How the biaxial strain in the (010) plane was adjusted to set the volume per atom of ZrHfO4 (Pc)

The task was to find the biaxial strain in the (010) plane that brought the volume per atom of ZrHfO4 (Pc) to 11.357 Å³, within 0.020 Å³. Each run was a PBEsol calculation done in VASP. We could only run calculations at -1, 0, +1 and +2 %, so we limited the search to these settings.

As a starting point we chose 0 %. The result was 11.059 Å³. At this point the value was too low. We knew that stretching a crystal usually gives it more volume, so we chose +2 % as the next setting, on the side that this pointed to. It gave 11.348 Å³. Since this was close enough to the target of 11.357 Å³, no further runs were needed.